Calculations with vdW-DF2 in SIESTA were used to find the shear strain between [0001] and [11-20] at which LaAlO3 (R-3c) has an effective electron mass of 0.730 mₑ, within 0.007 mₑ. Before these calculations, the structures were relaxed with r2SCAN, which is a different method. Calculations are available only at 0, +1.5, +3 and +4.5 %.

The starting point was 0 %, which gave 0.969 mₑ. Starting at the limit of the range, the first run gave too high a value. The remaining settings all lie on one side of it. Of these, +3 % comes next. Its run gives 0.746 mₑ.

The last run approached the target but did not reach it. The next run, further along at +4.5 %, yielded 0.711 mₑ. The search ends without a suitable setting. The neighbouring settings +3 % and +4.5 % bracket the target of 0.730 mₑ. Both results lie outside the tolerance. The nearer result is 0.746 mₑ, obtained at +3 %. Linear interpolation places the target at about +3.7 %.